Target: transverse speed of sound of 4.43 km/s ± 0.10 km/s among 11 crystals of three elements. Candidates are calculated one by one with r2SCAN+D3(BJ)-ATM in the unnamed plane-wave code. Known volumes per atom of the candidates, from earlier calculations:

| candidate | structure | volume per atom (Å³) |
|---|---|---|
| GaIn2N3 | Cm | 13.97 |
| ScInO3 | R3c | 12.15 |
| In2SeS | Pmn2_1 | 25.51 |
| Al2SbAs | P3m1 | 25.79 |
| LaGaAu | P6_3/mmc | 23.46 |
| ZrTaC2 | P4/mmm | 11.90 |
| Ge3Sn3N8 | R-3m | 11.44 |
| Zn2SeS | P-4m2 | 20.87 |
| In4Bi3Sb | P-43m | 37.19 |
| AlIn2N3 | Cm | 13.57 |
| In4SbAs3 | P-43m | 29.77 |

The choice of candidates follows a trend seen earlier for crystals of three elements. Those with a larger volume per atom mostly have a lower transverse speed of sound.

Zn2SeS is calculated first and gives 2.61 km/s.

Too low. Ge3Sn3N8, whose volume per atom is 11.44 Å³, is smaller in volume per atom and gives 4.49 km/s.

That is within the tolerance around the target of 4.43 km/s, so this crystal is the answer. The search took two runs.